Using PET-OMat-S in UPET 0.3.1, we looked for the pressure at which the change in volume per atom of CoRuSi4 (R-3m) equals -2.87 % to within 0.30 %. Runs are only possible at the following settings: 5, 10, 15 and 20 GPa.

The search begins at 15 GPa, where the value is -7.47 %. The value is too low, and one run cannot show which direction helps, so we add a run at 10 GPa, giving -5.25 %.

A straight line through the last two runs reaches the target at about 4.6 GPa. The nearest available setting is 5 GPa, and it gives -2.93 %. With that, the result sits within the tolerance of the target, and the search closes after three runs.